Finding the strain along [010] under uniaxial stress at which TaNbP2 (Imm2) reaches a given density

Our task is to locate the strain along [010] under uniaxial stress that brings the density of TaNbP2 (Imm2) to 8.717 g/cm³, within 0.004 g/cm³, by means of PET-MAD-S 1.6 calculations in UPET 0.3.1. Calculations are available only at the following settings: 0, +0.75, +1.5 and +2.25 %.

The first run, at 0 %, gives 8.796 g/cm³.

We know from physics that stretching a crystal usually lowers its density. With the present value too high, the appropriate next setting is +1.5 %, and the calculation there gives 8.743 g/cm³.

A linear estimate from the last two results places the target near +2.24 %. We therefore run at +2.25 %, the nearest setting available, and obtain 8.716 g/cm³.

This agrees with the target within the tolerance, and the search concludes.

We now collect the runs described above in a single table, keeping the order in which they were made.

| strain (%) | density (g/cm³) |
|---|---|
| 0 | 8.796 |
| 1.5 | 8.743 |
| 2.25 | 8.716 |